Problem: at which biaxial strain in the (001) plane does the volume per atom of Al2AsP (P-4m2) reach 22.944 Å³, within 0.050 Å³? Calculations with RPBE in ABINIT answer this. The calculations are restricted to the settings 0, +1.5, +3 and +4.5 %.

At 0 %, the first run yields 22.586 Å³.

The last result is too low, and stretching a crystal usually gives it more volume. Accordingly, +1.5 % is tried next. It yields 22.940 Å³. The result lies within the tolerance, and the search stops here, after two runs.